Search over strain along [111] under uniaxial stress for a target phonon-limited hole mobility at 300 K across the stress in BP (zinc blende)

This section determines the strain along [111] under uniaxial stress at which BP (zinc blende) has a phonon-limited hole mobility at 300 K across the stress of 1706 cm²/(V s), within 60 cm²/(V s), using PBEsol in Quantum ESPRESSO. The mobility also draws on other calculations: HSE06 bands from VASP, and GGA electron–phonon couplings from Quantum ESPRESSO. For this search, the permitted settings are -0.75, 0, +0.75 and +1.5 % and no others.

At 0 %, the first run gives 1018 cm²/(V s). Since the value is too low and the direction is not yet known, a second run follows at -0.75 %, giving 819 cm²/(V s). Wrong direction. Going to the other side, to +0.75 %, gives 1687 cm²/(V s). This lies within the tolerance, and the search ends here.